The task is to find, among 12 crystals that contain iodine, a crystal whose band gap is 4.5 eV to within 0.2 eV. Candidates are computed one by one with HSE06 in PySCF 2.15.1. Before these calculations, the structures were relaxed using PBE, which is not the method used for the values here. We already have the mean atomic mass for all candidates. These values are listed here.

| candidate | structure | mean atomic mass (u) |
|---|---|---|
| CsSnI2Cl | Pmmm | 108.17 |
| Ag3I2Br | P-6m2 | 109.55 |
| CsTlIBr | P4/mmm | 136.02 |
| K3I2Br | P-3m1 | 75.17 |
| BaPbPI | Pmm2 | 125.60 |
| Cs4I3Br | Im-3m | 124.03 |
| Pb2SbI | P3m1 | 165.76 |
| TlI | rock salt | 165.64 |
| LiI | rock salt | 66.92 |
| Li2ICl | P4/mmm | 44.06 |
| BaPbAsI | Pmm2 | 136.59 |
| Ag3IBr2 | P-3m1 | 101.72 |

The choice is guided by what earlier results show for crystals that contain iodine, namely that a higher mean atomic mass mostly comes with a smaller band gap.

We calculate Li2ICl first and obtain 5.6 eV.

The result lies above the target. We therefore move to LiI, with a higher mean atomic mass of 66.92 u, and obtain 5.1 eV.

From a straight line through the last two results, the target should lie at a mean atomic mass of about 94.35 u. Among the remaining crystals, Ag3IBr2 is closest with 101.72 u. Its result is 1.4 eV.

A straight line through the last two results puts the target at a mean atomic mass of about 72.56 u. Of the candidates left, K3I2Br comes nearest (75.17 u), and it gives 4.5 eV.

This result is within the tolerance of the target value, so the search stops, having needed four runs.